The question here is at which strain along [001] under uniaxial stress the minimum direct gap of Ba2ZrSnO6 (P4/mmm) reaches 4.54 eV, within 0.02 eV. We answer it with HSE06@PBE calculations in GPAW. Before these calculations, all structures had been relaxed with PBEsol. Runs can be done at -3, -2, -1 and 0 %, but not at any setting in between or beyond.

At 0 %, the first result is 4.29 eV. Starting at one end of the range gave a value below what we want. From here the search can only go one way, so we try −1 %. The result is 4.41 eV. Drawing a straight line through the last two points puts the target near −2.1 %, so we run at −2 %, the closest setting available, and get 4.53 eV. That meets the target of 4.54 eV. The search is complete after three runs.